# Tuning the transverse strain of GeSn (Pmma) by strain along [100] under uniaxial stress

Question: at which strain along [100] under uniaxial stress does the transverse strain of GeSn (Pmma) reach −0.30 %, within 0.06 %? The answer is obtained from GFN1-xTB calculations in tblite. Calculations are available only at -1.6, -0.8, +0.8 and +1.6 %.

Run 1: +1.6 %, result −0.67 %.

It is known that a crystal that is stretched in one direction usually shrinks across it. As the value so far is too low, the search continued with +0.8 %. The result was −0.32 %.

This is within the tolerance of the target, and the search ends.